This study searches for the biaxial strain in the (0001) plane that brings the maximum zone-centre phonon frequency without LO shift of K2NaCl3 (P-3m1) to 201.8 cm⁻¹, to within 0.9 cm⁻¹, using PBE calculations in Quantum ESPRESSO. Runs can be performed at -2.4, -1.2, 0, +1.2 and +2.4 %, and at no settings in between.

At 0 %, the first calculation gives a value of 196.9 cm⁻¹.

The first value lies below the target, but with only one point the direction is unclear. A second run at -1.2 % gives 201.6 cm⁻¹. The result lies within the tolerance, and the search is complete after two runs.